Which biaxial strain in the (001) plane brings the mean nearest-neighbour distance of AlGa5P6 (C222) to 2.3567 Å, within 0.0020 Å? PBEsol calculations in the unnamed plane-wave code are made at several settings to find out. Runs are available only at -2.4, -1.2, 0, +1.2 and +2.4 %.

The search starts at +1.2 %, which gives 2.3667 Å. So far the value was too high. The next setting, −1.2 %, lies on the side indicated by the fact that stretching a crystal usually moves its atoms apart. Its result was 2.3463 Å. A straight line through the last two runs reaches the target at about 0.0 %. The nearest available setting, 0 %, gives 2.3566 Å. This lies within the tolerance of the target, so the search ends.